The aim was to find the pressure for which YScAl2O6 (P-3m1) has a band gap of 4.16 eV, to a tolerance of 0.01 eV. Calculations were carried out with LDA in CP2K 2026.2. Runs are available at 0, 2.5, 5 and 10 GPa and at no other settings.

The first calculation, at 0 GPa, gave 4.08 eV. An extreme setting was used for the first run, and its value fell short of the target. The remaining candidates therefore all lay to one side of it. Moving to 2.5 GPa gave 4.16 eV. The result is within the tolerance, and no further runs were needed. In total the search took two runs.